Out of 11 single layers, which one has an electron affinity of 2.810 eV, within 0.040 eV? We calculate electron affinity one candidate at a time with PBE+D4 in VASP 6.6.1. For the structures, we started from ones relaxed with PBE. For each candidate, the band gap is already known from earlier calculations, as shown in the table.

| candidate | band gap (eV) |
|---|---|
| Bi4Te3S3 | 0.918 |
| Ga2SeS | 2.004 |
| MgCd3I8 | 2.403 |
| CdI2 | 2.477 |
| Bi4Te3O3 | 0.499 |
| GaS | 2.334 |
| Mg3CdI8 | 2.437 |
| MgCdI4 | 2.304 |
| MgI2 | 3.640 |
| Bi4Te3Se3 | 0.860 |
| GaSe | 1.792 |

For single layers, a larger band gap has mostly gone with a smaller electron affinity in earlier results, so that's a useful guide here.

1. We begin with GaS and get an electron affinity of 3.917 eV.
2. The value being too high, the search turns to CdI2, which has a larger band gap (2.477 eV). Its calculated value is 3.941 eV.
3. So CdI2 took us further from the target, even though band gap said otherwise. Band gap is only a rough guide, and the search continues. Since the result is above the target, we pick MgI2 with its larger band gap of 3.640 eV. That gives 2.829 eV.

That's within the tolerance of the target, so we have found our crystal.